I want to find the pressure at which Au (fcc) has a lattice parameter a of 4.0807 Å, within 0.0020 Å. For this, I run EAM calculations in LAMMPS. My calculations are restricted to the settings 0, 2, 4 and 6 GPa, so I cannot evaluate any value in between.

My first calculation is at 6 GPa, with a result of 4.0353 Å. The last run left the value too low. Given that pressure usually shortens the lattice parameters, the next setting should be 4 GPa. With it I get 4.0494 Å.

Drawing a straight line through the last two runs puts the target at roughly -0.4 GPa. I take 0 GPa, the nearest available, and get 4.0800 Å. This is within the tolerance, so I stop here.